### Which strain along [001] under uniaxial stress gives NaLi2F3 (I4/mmm) the wanted band gap

At which strain along [001] under uniaxial stress does the band gap of NaLi2F3 (I4/mmm) reach 9.514 eV, within 0.005 eV? We answer this with HSE06@PBE calculations in GPAW. The crystal structures had been relaxed with PBE before these calculations. Only the settings -2, -1, 0, +1 and +2 % can be computed, and the search is restricted to them.

A first run at 0 % yields 9.491 eV. The first value is too low, and one point gives no direction. The run at -1 % returns 9.515 eV. This is within the tolerance, so the search stops here.